Calculations with WC in SIESTA are used to determine the strain along [1-100] under uniaxial stress at which the effective hole mass of LiNbS3 (R-3) equals 0.80 mₑ, within 0.01 mₑ. The geometries used here had been relaxed with PBEsol. Calculations are available only at the following settings: -1.5, -0.75, 0 and +0.75 %.

Run 1 is made at +0.75 % and gives 0.83 mₑ. The first run used the extreme setting at one end of the available range, and its value was already too high. Only settings on one side of it could therefore bring the value down, and the next run used −0.75 %, which gave 0.76 mₑ. From a straight line through the two latest runs, the target lies at about +0.11 %. The nearest setting available is 0 %. It gives 0.80 mₑ. This meets the target within the tolerance. In total, three runs were needed.